### Searching films with (010) faces for a target ionisation energy

Which of 14 films with (010) faces has an ionisation energy of 5.84 eV, within 0.10 eV? The ionisation energy is calculated for one candidate at a time. The calculations use PBE in VASP. For each candidate, the band gap has already been calculated. The values are collected below.

| candidate | crystal structure | film | band gap (eV) |
|---|---|---|---|
| Sn2Sb2Se5(010) | Cm | 5.9 Å | 1.155 |
| Zn2CdSe3(010) | Imm2 | 18.7 Å | 1.186 |
| NbVO5(010) | Cm | 7.5 Å | 1.975 |
| Li2TaNbO6(010) | Amm2 | 6.6 Å | 3.901 |
| In2Sb2Te5Se(010) | Cm | 8.5 Å | 1.230 |
| AlAuC2N4(010) | C2/m | 6.3 Å | 3.433 |
| Sc2TiSiO7(010) | Cm | 13.2 Å | 3.700 |
| YScIn2N4(010) | C2/m | 6.7 Å | 0.289 |
| HfVO4(010) | Pc | 9.9 Å | 0.161 |
| TiO2(010) | Pbcn | 8.4 Å | 2.607 |
| TaVO5(010) | P2_1/m | 7.5 Å | 1.663 |
| AlInCu2O4(010) | C2/m | 6.2 Å | 0.405 |
| NaNO2(010) | Imm2 | 8.2 Å | 1.791 |
| Al2GaInP4(010) | Cm | 4.0 Å | 2.087 |

Earlier results cover films with (010) faces. In them, the ionisation energy is mostly higher where the band gap is larger. This helps decide which candidate to try.

The first calculation is for Zn2CdSe3(010). It gives an ionisation energy of 5.69 eV. Too low. The next candidate needs a larger band gap. That is In2Sb2Te5Se(010), at 1.230 eV. Its result is 5.19 eV. This step went the wrong way. In2Sb2Te5Se(010) was chosen for its band gap, but the result moved away. The band gap alone does not decide. The search continues. We're under the target, so the next candidate should have a larger band gap. Al2GaInP4(010) has 2.087 eV, and it comes out at 5.78 eV. The value lies within the tolerance. The crystal we wanted has been found.